## Target mean nearest-neighbour distance of Mg2ZnO3 (P-3m1) by varying the biaxial strain in the (0001) plane

At which biaxial strain in the (0001) plane does the mean nearest-neighbour distance of Mg2ZnO3 (P-3m1) reach 2.0714 Å, within 0.0020 Å? Calculations with LDA in VASP 6.6.1 answer this. No setting other than -2, -1, 0, +1 and +2 % can be run.

The first run, at 0 %, gives 2.0826 Å. The value so far is too high. Since stretching a crystal usually moves its atoms apart, the next setting is −1 %, which gives 2.0721 Å. This lies close enough to the target of 2.0714 Å, and the search is complete after two runs.